The question is which share of Na replaced by Ag brings the lattice parameter a of Na2Se (antifluorite) to 6.4200 Å, within 0.0200 Å. Calculations with r2SCAN in VASP answer it. The set of possible settings is limited to 0, 37.5, 62.5 and 100 %.

The search starts at 37.5 %. The result is 6.5582 Å.

The result lies above the target. With one point, the trend is unknown. The next run, at 62.5 %, gives 6.4664 Å.

Right direction, too small a step. The next setting is 100 %. It yields 6.3913 Å.

No available setting hits 6.4200 Å within the tolerance. The target lies between the results for 62.5 % and 100 %. The closest is 100 %, with 6.3913 Å. Interpolating linearly between 62.5 % and 100 % gives about 86 %.